# Looking for the right change in volume per atom among point defects in crystals that contain nitrogen

Goal: find, among 8 point defects in crystals that contain nitrogen, a crystal with a change in volume per atom of −0.4 %, within 0.1 %. We run PET-OMAD-S in UPET 0.3.1 on one candidate at a time. Earlier calculations give us the distance to the site's neighbours for each candidate, listed here:

| candidate | crystal structure | defect | mean distance to neighbours (Å) |
|---|---|---|---|
| WMoN2 | P3m1 | Ti-doped, cell of 32 atoms | 2.15 |
| In4SbAs2N | Pmm2 | 25% C | 2.19 |
| ZrHf6C4N3 | R3m | 25% B | 2.37 |
| ZrTiN2 | P3m1 | 5.56% C | 2.11 |
| YSc2In2N5 | R-3m | 6.67% C | 2.34 |
| Ga4InN5 | R3m | Si-doped, cell of 30 atoms | 1.80 |
| Ga4PN3 | P-43m | Se-doped, cell of 32 atoms | 2.45 |
| HfWCN | P3m1 | Nb-doped, cell of 36 atoms | 2.30 |

So to pick the next candidate, we lean on what earlier results show for point defects in crystals that contain nitrogen: those with a larger distance to the site's neighbours mostly have a larger change in volume per atom.

1. We begin with YSc2In2N5 with 6.67% C and get a change in volume per atom of 0.8 %.
2. Too high. Next is Nb-doped HfWCN, whose distance to the site's neighbours is smaller at 2.30 Å, and it gives −0.5 %.

So this is the crystal we were looking for.